## Finding the biaxial strain in the (001) plane at which MgHgS2 (P-4m2) reaches a given minimum optical phonon frequency

The problem is to find the biaxial strain in the (001) plane at which the minimum optical phonon frequency of MgHgS2 (P-4m2) reaches 50 cm⁻¹, within 1 cm⁻¹. Calculations with PBEsol in VASP 6.6.1 are used to answer it. Calculations are available only at the following settings: -3.6, -2.4, -1.2 and 0 %.

The first run, at 0 %, gives 53 cm⁻¹. The first run was made at the extreme setting, and the value obtained is too high. Only settings on one side remain, so -1.2 % is taken next. It gives 50 cm⁻¹. With 50 cm⁻¹ at -1.2 %, the target is met. The search required two runs.